**Screening of crystals of three elements for a prescribed entropy at 298 K**

The question is which of 8 crystals of three elements has an entropy at 298 K equal to 28.4 J/(K·mol of atoms) to within 0.6 J/(K·mol of atoms). Candidates are calculated one after another with PET-OMAD-S, using UPET. The volume per atom of each candidate, known from earlier calculations, is listed below.

```
candidate        volume per atom (Å³)
ZnCd3Se4 (Cm)                  26.628
TiTaAl6 (Cmmm)                 15.582
In2SbP (P3m1)                  29.749
Li2PtSb (F-43m)                15.467
Zr3HfC4 (Pm-3m)                12.606
Ba3PbF8 (Pm-3m)                18.894
NiSbS (P2_13)                  16.766
TiAlCu (I4mm)                  14.086
```

For crystals of three elements, earlier results indicate that volume per atom and entropy at 298 K mostly rise together: a larger volume per atom goes with a higher entropy at 298 K. This relation is used to select candidates. Starting with ZnCd3Se4, the calculation yields an entropy at 298 K of 42.0 J/(K·mol of atoms). The value is too high. Li2PtSb, with its smaller volume per atom of 15.467 Å³, is calculated next and yields 31.8 J/(K·mol of atoms). To lower the result, Zr3HfC4 is chosen, whose volume per atom is smaller (12.606 Å³). Its value is 18.1 J/(K·mol of atoms). The two most recent results, on a straight line, reach the target at a volume per atom of approximately 14.757 Å³. Calculated next: TiAlCu (14.086 Å³), with 28.0 J/(K·mol of atoms). This crystal meets the criterion, which concludes the search.